Point defects in crystals that contain arsenic screened for a target change in volume per atom

Which of 13 point defects in crystals that contain arsenic has a change in volume per atom of 1.5 %, within 0.1 %? To answer this, the change in volume per atom is calculated with r2SCAN in the unnamed code for one candidate after another.

From earlier calculations, the distance to the site's neighbours is already known for each candidate. The values are as follows.

| candidate | crystal structure | defect | mean distance to neighbours (Å) |
|---|---|---|---|
| In5As2P3 | Cm | 16.7% Si | 2.567 |
| Nb3AsP2 | C2 | Te-doped, cell of 36 atoms | 2.689 |
| Al3In5As4P4 | Cm | Cd-doped, cell of 32 atoms | 2.591 |
| MgGeAs2 | I-42d | Cu-doped, cell of 40 atoms | 2.358 |
| Ga2SbAs | R3m | Si-doped, cell of 28 atoms | 2.421 |
| Ga2CuAsSe2 | I-4m2 | Br-doped, cell of 30 atoms | 2.690 |
| MoAs | P6_3/mmc | W-doped, cell of 32 atoms | 2.557 |
| Ga5As4P | Cm | Si-doped, cell of 50 atoms | 2.377 |
| Tl3AsSe3 | R3m | Zn-doped, cell of 28 atoms | 2.447 |
| VCrAs2 | Pmc2_1 | 6.25% P | 2.540 |
| ZnCdSi2As4 | I-4 | Tl-doped, cell of 40 atoms | 2.716 |
| ZnSnAs2 | I-42d | Ag-doped, cell of 32 atoms | 2.542 |
| SnAs | rock salt | 12.5% Sb | 2.959 |

Earlier results for point defects in crystals that contain arsenic show that those with a larger distance to the site's neighbours mostly have a larger change in volume per atom. This guides the choice of candidates.

First, Br-doped Ga2CuAsSe2 is calculated, giving 2.1 %. Since the value is too high, the next choice is Cd-doped Al3In5As4P4, with a smaller distance to the site's neighbours of 2.591 Å. The result is -0.3 %. A straight line through the last two results puts the target at a distance to the site's neighbours of about 2.665 Å. Of the candidates left, Te-doped Nb3AsP2 comes nearest, at 2.689 Å, and it gives 1.8 %. Summary of the search: no match was found. The distance to the site's neighbours of the wanted crystal is expected to lie between 2.591 Å and 2.689 Å, based on the values obtained so far and the selection rule. The untried candidates all fall outside this range. The closest computed value is 1.8 %, for Te-doped Nb3AsP2.